We want the biaxial strain in the (110) plane at which Si5Ge3 (P-43m) has a mean nearest-neighbour distance of 2.361 Å. A deviation of up to 0.002 Å is acceptable. The calculations use PBEsol in VASP. Only the settings -3, -2, -1 and 0 % are open to us.

First run: at −3 %, the result is 2.336 Å. At this point the value is too low. A known fact helps here: stretching a crystal usually moves its atoms apart. It points the search toward −1 %. The value for −1 % is 2.361 Å. The target was 2.361 Å. This result lies within the tolerance, so we stop after two runs.